**Target transverse speed of sound within crystals that contain niobium**

We want a crystal with a transverse speed of sound of 4.066 km/s, within 0.100 km/s, from a list of 12 crystals that contain niobium. Method: PBEsol, program: CP2K, one candidate per run.

Here is the mean atomic mass for every candidate, known before the search:

| candidate | structure | mean atomic mass (u) |
|---|---|---|
| BaNbO3 | cubic perovskite | 56 |
| NbGe2 | I4/mmm | 79 |
| TaNbN2 | P-6m2 | 75 |
| NbAl3 | I4/mmm | 43 |
| CsNbO3 | P4mm | 55 |
| Ba2NbGaO6 | P4/mmm | 53 |
| NbFeBi | half-Heusler | 119 |
| NbN | I4_1md | 53 |
| TaNbRu2 | P4/mmm | 119 |
| NbFeP | half-Heusler | 60 |
| NbCd3 | Cu3Au type | 108 |
| KBaNbPbO6 | F-43m | 57 |

Earlier work on crystals that contain niobium suggests a rule of thumb: where the mean atomic mass is higher, the transverse speed of sound is mostly lower. We follow it here.

1. The first run is NbAl3, giving 4.883 km/s.
2. Too high, so we chose NbFeP, with a higher mean atomic mass of 60 u. It gives 3.997 km/s.

This one fits 4.066 km/s within the tolerance, so the search ends here after two runs.